I looked for the strain along [110] under uniaxial stress at which GaSe (I4/mcm) has a transverse strain of −0.5 %, within 0.1 %. The runs used r2SCAN in VASP 6.6.1. Keep in mind that the settings are limited to -2.4, -1.2, +1.2 and +2.4 %.

I began with a run at −1.2 %. It came out at 0.3 %.
The value so far is too high. We know that a crystal that is stretched in one direction usually shrinks across it. So I tried +1.2 % next. It gives −0.2 %.
A straight line through the two latest results hits the target near +2.6 %. The nearest setting is +2.4 %, and there the result was −0.5 %.
This lies within the tolerance of the target. The search took three runs.